This section locates the strain along [001] under uniaxial stress at which the calculated density of SiGeO4 (C222_1) equals 3.07 g/cm³, within 0.01 g/cm³. All runs use PET-OMAD-S in UPET. Calculations are available only at -1, 0, +1 and +2 %.

The search begins at 0 %, with a result of 3.12 g/cm³. The value obtained so far is too high. It is known that stretching a crystal usually lowers its density, so the search moves to +1 % and obtains 3.09 g/cm³. Linear estimation from the two latest runs gives about +1.7 %. The nearest available setting is +2 %, which returns 3.07 g/cm³. This value falls inside the tolerance, which concludes the search.